Calculations with PBE in the unnamed plane-wave code were used to establish the biaxial strain in the (100) plane at which Ba4ZrHfTi2O12 (Amm2) attained an in-plane stress of -2.704 GPa, with a tolerance of 0.500 GPa. The grid of settings comprised -2, -1, +1 and +2 % only.

The search began at -2 %, where the value was -5.866 GPa. The run so far had given a value that was too low. The next setting, -1 %, was taken on the side indicated because more stretching needs more tensile stress. It yielded -2.745 GPa. This was within the tolerance, and the search ended.